Exercise: choosing among crystals of space group P6_3/mmc by Young's modulus

Exercise: which of 8 crystals of space group P6_3/mmc has a Young's modulus of 70.5 GPa, within 2.0 GPa? The Young's modulus is calculated with PET-OMat-S+D3(BJ) in UPET, one candidate at a time.

Below, mean nearest-neighbour distance for each candidate, taken from earlier calculations.

| candidate | mean nearest-neighbour distance (Å) |
|---|---|
| SrReH9 | 1.771 |
| InS | 2.535 |
| InTe | 2.822 |
| KHgSb | 3.113 |
| WMo3S8 | 2.399 |
| WSe2 | 2.535 |
| CaReH9 | 1.757 |
| InSe | 2.662 |

Earlier results for crystals of space group P6_3/mmc show mean nearest-neighbour distance and Young's modulus mostly moving in opposite directions: a larger mean nearest-neighbour distance, a lower Young's modulus. The next candidate is chosen accordingly.

1. The first candidate is KHgSb, with a Young's modulus of 37.6 GPa.
2. To bring the value up, we choose a smaller mean nearest-neighbour distance. InS has 2.535 Å and gives 44.8 GPa.
3. Since the value is too low, SrReH9 follows, its mean nearest-neighbour distance being smaller at 1.771 Å. It yields 71.7 GPa.

This is the crystal sought, found after three runs.